Adjusting shear strain between [1-100] and [0001] to reach a target band gap in Al4C3 (R-3m)

Target for this series: a band gap of 4.530 eV for Al4C3 (R-3m), within 0.007 eV, by adjusting the shear strain between [1-100] and [0001]. Calculations are done with M08-HX in VASP. The geometries were not relaxed in these calculations but taken from an earlier relaxation with r2SCAN. It should be recorded that runs were possible at 0, +1.12, +2.25 and +3.38 % and at no other settings.

The initial run at +3.38 % returned 4.510 eV.

Because the first run was made at the extreme setting and its result was too low, the search can proceed in one direction only. The run at +2.25 % followed and gave 4.546 eV. No available setting gives a result within the tolerance. The two settings on either side of the target of 4.530 eV are +2.25 % and +3.38 %, and the closer of them is +2.25 %, which gave 4.546 eV. Linear interpolation between their results indicates a setting of about +2.8 %.